At what pressure does NbAlO4 (P-4m2) have a band gap of 3.575 eV, within 0.006 eV? Calculations with G0W0@PBE in VASP 6.6.1 answer this. Relaxed structures served as input, obtained beforehand with PBE. The data cover the settings 0, 2, 4, 6 and 8 GPa and no others.

The search begins at 2 GPa, with a result of 3.496 eV. Too low, and with only one point the trend is unknown. A run at 4 GPa gives 3.524 eV. A straight line through the last two runs reaches the target at about 7.6 GPa. The nearest available setting is 8 GPa, which gives 3.575 eV. The search is complete after three runs, since the result lies within the tolerance.